## Search among crystals that contain gallium by longitudinal speed of sound

Which of 11 crystals that contain gallium has a longitudinal speed of sound of 5.06 km/s, within 0.10 km/s, is determined by calculating the longitudinal speed of sound for one candidate at a time with PBEsol in the unnamed plane-wave code. Listed below is the mean nearest-neighbour distance of every candidate, as known from earlier calculations.

| candidate | structure | mean nearest-neighbour distance (Å) |
|---|---|---|
| Ga4SbAsP2 | I-4 | 2.4065 |
| AlGaCu2O4 | P2/c | 1.8714 |
| Mg2GaAgTe4 | I-42m | 2.6850 |
| AlGa2InO6 | R3 | 1.9362 |
| AlGa3PN3 | Cm | 2.0072 |
| GaCuSeS | Cc | 2.3007 |
| AlGaBi2 | I-42d | 2.7429 |
| V2GaC | R-3m | 2.1730 |
| MgZnGaAgS4 | I-4 | 2.3358 |
| AlGa3Sb4 | P-4m2 | 2.6494 |
| GaAlP2 | P3m1 | 2.3596 |

Earlier results for crystals that contain gallium show that those with a larger mean nearest-neighbour distance mostly have a lower longitudinal speed of sound. For crystals that contain gallium, this is used to guide the choice.

The search starts with AlGa3Sb4, which gives 4.23 km/s.

As the last value lies below the target, Ga4SbAsP2, with a smaller mean nearest-neighbour distance of 2.4065 Å, follows. It yields 5.12 km/s.

The target of 5.06 km/s is met, so this is the crystal that was looked for.